The question in this part is which of 8 crystals of space group C2/m has a band gap of 3.1 eV, within 0.2 eV, where the band gap is calculated for one candidate at a time with HSE06@PBE in GPAW 26.7.0. These calculations start from crystal structures which had been relaxed with r2SCAN beforehand.

For each candidate, the mean atomic mass is already known, as shown in the table below.

| candidate | mean atomic mass (u) |
|---|---|
| NbAlO4 | 31 |
| ZnPb2O3 | 88 |
| Ge4Te2SeS | 82 |
| Tl2CO3 | 78 |
| Pb5SeS4 | 124 |
| KCO2 | 21 |
| K2BrCl | 48 |
| Mg2As2O7 | 28 |

The choice of candidates was guided by earlier results for crystals of space group C2/m, which show that those with a higher mean atomic mass mostly have a smaller band gap.

I started with K2BrCl, and its band gap comes out as 5.8 eV. The value is above the target, so the search moves to a candidate with a higher mean atomic mass. This is ZnPb2O3, whose mean atomic mass is 88 u, and it gives 3.1 eV. Since this result lies within the tolerance, this crystal is the one being looked for, and the search was complete after two runs.